**Tuning Si2GeSn3N8 (Pm) to a chosen volume per atom by varying the biaxial strain in the (100) plane**

For Si2GeSn3N8 (Pm), we look for the biaxial strain in the (100) plane at which the volume per atom comes to 13.84 Å³ within 0.01 Å³. All runs use SevenNet-l3i5+D3(BJ) and are done in SevenNet. Runs can be done at 0, +0.5, +1 and +1.5 %, but not at any setting in between or beyond.

The search begins at +1.5 %, with a result of 13.99 Å³. Physics helps here: stretching a crystal usually gives it more volume. As the current value is too high, we move to +1 %. The result is 13.92 Å³.

From a straight line through the two latest results, the target should be reached at about +0.43 %. Running at +0.5 %, the nearest option, gives 13.84 Å³. That is close enough to the target of 13.84 Å³, so the search ends after three runs.